Tuning the in-plane stress of AlIn3As2P2 (Cm) by biaxial strain in the (001) plane

We search for the biaxial strain in the (001) plane at which the in-plane stress of AlIn3As2P2 (Cm) reaches 2.01 GPa within 0.20 GPa, computing each run with PBEsol in VASP 6.6.1. Runs are possible only at -2, -1, +1 and +2 %, and the search therefore stays within this set.

We begin with a run at −1 %. It gives −1.09 GPa. The current value is too low. Since more stretching needs more tensile stress, the search moves to +2 %, which gives 2.04 GPa. This is close enough to the target of 2.01 GPa, and the protocol ends after two runs. An interpolation between the runs gives 2.01 GPa at roughly +1.97 %.